The question here concerns Ta3Mo2C5 (Immm): what biaxial strain in the (100) plane brings its density to 12.180 g/cm³, give or take 0.020 g/cm³? Calculations with MACE-MPA-0, carried out in MACE, provide the answer. For this question we are restricted to runs at -1, 0, +1 and +2 %.

Starting at 0 %, we obtain 12.030 g/cm³.

The result up to this point is too low. It is known that stretching a crystal usually lowers its density, so the setting has to be shifted accordingly, and with -1 % the calculation gives 12.174 g/cm³.

Since this is within the tolerance, no further runs are needed, and the search ends after two runs.